We are looking for a crystal with a work function of 4.792 eV, within 0.060 eV, among 13 films that contain silicon. The work function of each candidate is calculated with r2SCAN in the unnamed code, one by one. From previous calculations, the candidates have these values of mean nearest-neighbour distance:

| candidate | crystal structure | film | mean nearest-neighbour distance (Å) |
|---|---|---|---|
| Pt2Si(10-10) | P-62m | 5.6 Å | 2.37 |
| MoSiC2(11-20) | P6_3mc | 6.1 Å | 1.86 |
| ZrTi2Si3(100) | – | 11 Å, Zr at the surface | 2.67 |
| IrRuSiGe(110) | P4mm | 10.3 Å | 2.49 |
| ThPt2Si2(100) | P4/nmm | 4.3 Å | 2.53 |
| MgSi(010) | P-1 | 5.8 Å | 2.55 |
| Si3C(11-20) | R3m | 8.2 Å | 1.99 |
| CoNiSiGe(001) | P2_1/m | 5.9 Å | 2.25 |
| Ni3PtSi4(001) | – | 11 Å, Pt at the surface | 2.28 |
| YNbBe2Si2(11-20) | P-3m1 | 5.6 Å | 2.40 |
| W2MoSi6(001) | C2/m | 13.4 Å | 2.54 |
| Si5C3(11-20) | P3m1 | 7.9 Å | 1.84 |
| HfTiSi4(110) | F222 | 8.5 Å | 2.51 |

Earlier results for films that contain silicon offer a useful guide: those with a larger mean nearest-neighbour distance mostly have a smaller work function.

The search begins with W2MoSi6(001), giving 3.982 eV.

The result is below the target, so we turn to a crystal with a smaller mean nearest-neighbour distance, namely CoNiSiGe(001) (2.25 Å), which gives 4.357 eV.

The linear estimate from the last two results is a mean nearest-neighbour distance of about 1.91 Å. That makes MoSiC2(11-20), with 1.86 Å, the nearest remaining match, and it gives 4.772 eV.

That matches the target of 4.792 eV, so this crystal is the one the search was after.